Which of 10 crystals that contain indium has a formation energy of -1.4898 eV/atom, within a tolerance of 0.0200 eV/atom? To answer this, the formation energy of individual candidates is calculated in turn with r2SCAN in GPAW.

Previous calculations have established the mean nearest-neighbour distance of each candidate. The table below presents these values.

```
candidate	mean nearest-neighbour distance (Å)
Nb6InPb (Pm-3)	2.733
InCu (R-3m)	2.764
GaInSbAs (Pm)	2.578
InCuAg2 (Pmn2_1)	2.825
Y2ScInN4 (P2/m)	2.341
In5AsP4 (Cm)	2.562
In3CuAs2Se2 (P-4m2)	2.558
In2Ni3Au (P6/mmm)	2.595
ScAl2InAs4 (I4/mmm)	2.728
Al2In2Sb3As (Pmm2)	2.654
```

Among crystals that contain indium, a larger mean nearest-neighbour distance has generally been found to accompany a higher formation energy in earlier results. The selection of candidates is guided accordingly. Starting with Nb6InPb, the calculated formation energy is -0.0265 eV/atom. This value is too high, so a crystal with a smaller mean nearest-neighbour distance is considered next: In3CuAs2Se2, whose mean nearest-neighbour distance is 2.558 Å. It gives -0.4705 eV/atom. The result is above the target, which points to a crystal with a smaller mean nearest-neighbour distance. For Y2ScInN4, with a mean nearest-neighbour distance of 2.341 Å, the value obtained is -1.4802 eV/atom. The deviation from the target lies within the tolerance. This crystal is accordingly the one sought, found after three runs.